## Selection of a crystal by estimated Vickers hardness from crystals that contain phosphorus

One candidate at a time, PBEsol calculations in VASP 6.6.1 give the estimated Vickers hardness of 12 crystals that contain phosphorus, until one reaches 33 GPa within 1 GPa.

From earlier calculations, the candidates have the following mean nearest-neighbour distances.

| candidate | mean nearest-neighbour distance (Å) |
|---|---|
| B2PN (P-4m2) | 1.728 |
| AlGa3InP5 (R3m) | 2.370 |
| Ga3B2P5 (R3m) | 2.131 |
| Ga2In3As2P3 (R3m) | 2.489 |
| GaIn3As2P2 (Amm2) | 2.495 |
| AlB4As2P3 (R3m) | 2.031 |
| Ga2PN (R3m) | 2.064 |
| In6Sb2AsP3 (P3m1) | 2.607 |
| Al2InAsP2 (I-4m2) | 2.422 |
| In5AsP4 (I-4) | 2.554 |
| Al3GaSb3P (Cm) | 2.519 |
| GaIn4Sb2P3 (R3m) | 2.576 |

Earlier results for crystals that contain phosphorus show that those with a larger mean nearest-neighbour distance mostly have a lower estimated Vickers hardness, which guides the choice.

The search begins with Ga2PN, at 9 GPa.

Too low, so we move to a smaller mean nearest-neighbour distance: B2PN, with 1.728 Å, gives 32 GPa.

With the target of 33 GPa met within tolerance, this crystal ends the search. In total, two runs were made.